# Setting the band gap of MgS (rock salt) by varying the biaxial strain in the plane normal to [001]

The aim here is to find the biaxial strain in the plane normal to [001] at which the band gap of MgS (rock salt) comes to 3.35 eV, within 0.01 eV. Each step is an r2SCAN calculation run in the unnamed code. Calculations are available only at -3, -2.5, -2, -1.5, -1, -0.5 and 0 %, so the answer has to be one of these settings.

Starting at −2 %, we find 3.38 eV. The result lies above the target, and the direction is not yet known, so we add a run at −1.5 %. It gives 3.40 eV.

We moved away from the target, so we reverse and run at −3 %. The result is 3.35 eV. The result is therefore acceptable and no further runs are needed.